## Adjusting the share of Cl replaced by Br to obtain a chosen density for NbCl4 (C2/m)

To find the share of Cl replaced by Br at which NbCl4 (C2/m) has a density of 4.809 g/cm³, within 0.080 g/cm³, a series of PBE+D3(BJ) calculations was run in the unnamed plane-wave code. Only the settings 0, 37.5, 62.5, 87.5 and 100 % were available for the runs.

At 37.5 %, the first calculation gives a value of 3.812 g/cm³. The result falls short of the target, and one run is not enough to tell which way to go. At 62.5 %, the second run yields 4.205 g/cm³. The result moved toward the target without reaching it, and we continue to 87.5 %, which yields 4.577 g/cm³. Moving on in the same direction, the next run at 100 % yields 4.773 g/cm³, as the previous step was not large enough. This meets the target of 4.809 g/cm³ within the tolerance, so the search stops after four runs.